# Adjustment of pressure to reach a target volume per atom in TiAl (WC type)

To establish the pressure that gives TiAl (WC type) a volume per atom of 15.28 Å³, within 0.07 Å³, a series of AM05 calculations is run in SIESTA. Calculations are available only at 0, 4, 8 and 12 GPa.

Starting at 0 GPa, the calculation gives 16.27 Å³. Because pressure lowers the volume per atom, a value that is too high points to 8 GPa as the next setting. This run gives 15.27 Å³. The value is thus close enough to the target of 15.28 Å³, and the search concludes.